In this part I wanted to find out at which isotropic strain the shortest interatomic distance of Mg2Ge (antifluorite) reaches 2.731 Å, within 0.006 Å. To answer this I ran calculations with PBEsol in the unnamed plane-wave code. I could only run the calculations at -5.76, -3.12, -1.25, -0.76 and 0 %.

The first calculation was at 0 %, and the result was 2.756 Å. The value so far was too high. Since stretching the lattice lengthens the bonds, I moved to -1.25 %, which gave 2.721 Å. I drew a straight line through my last two results, which crosses the target near -0.89 %. The nearest setting available was -0.76 %, giving 2.735 Å. Since this lies within the tolerance, I took it as the final result and stopped.